This workflow looks for the pressure that brings the lattice parameter b of As (Cmce) to 10.791 Å, with a tolerance of 0.010 Å. The calculations use PBE+D3(BJ) in VASP. Only the settings 0, 0.5, 1 and 2 GPa can be computed.

The first run, at 1 GPa, gives 10.740 Å.

So far the value is too low. It is known that pressure usually shortens the lattice parameters, and this points to 0.5 GPa as the next setting. The run there returns 10.791 Å.

This result is within the tolerance, so the search ends here.